**Matching a target minimum direct gap within a set of crystals of three elements**

We want to find which of 11 crystals of three elements has a minimum direct gap of 2.23 eV, within 0.05 eV. We calculate the minimum direct gap for one candidate at a time with revPBE+D3(BJ) in CP2K 2026.2. The crystal structures come from an earlier relaxation with PBEsol. The table below lists the known mean atomic mass of each candidate.

| candidate | mean atomic mass (u) |
|---|---|
| NaInO2 (R-3m) | 42.45 |
| GeSnO4 (Pmn2_1) | 42.56 |
| ZnGeN2 (Pna2_1) | 41.51 |
| Mg2SeS (R-3m) | 39.91 |
| Li2SnN2 (P-3m1) | 32.12 |
| Cs3Sb2Cl9 (P321) | 68.66 |
| SrGa2As2 (P2_1/c) | 75.38 |
| RbBSe3 (P2_1/c) | 66.64 |
| GaAgSe2 (I-42d) | 83.88 |
| Al4Sb3As (P-43m) | 68.52 |
| GaAlP2 (Pmc2_1) | 39.66 |

Among crystals of three elements, a higher mean atomic mass mostly goes with a smaller minimum direct gap, according to earlier results. This guides which candidate I pick next.

1. Our first calculation treats GaAlP2 and gives a minimum direct gap of 1.72 eV.
2. The value falls short of the target. We therefore try Li2SnN2, which has a lower mean atomic mass of 32.12 u, and obtain 2.21 eV.

This matches 2.23 eV within the tolerance, so the search ends here after two runs.